We want to find the strain along [0001] under uniaxial stress at which the minimum direct gap of GaAlN2 (P3m1) reaches 4.728 eV, within 0.020 eV. We answer this with calculations using PBE0 in VASP 6.6.1. The structures used here come from an earlier relaxation with PBEsol. The runs are limited to 0, +1, +2 and +3 %.

We start at 0 %. The result is 4.942 eV. The search started at one end of the range, and the result was too high. That leaves only the settings on one side. I chose +1 % for the next run. The result was 4.841 eV. We draw a straight line through the last two results. It meets the target at about +2.1 %. So we run at +2 %, the closest available setting, and get 4.732 eV. This is within the tolerance, and the search is finished.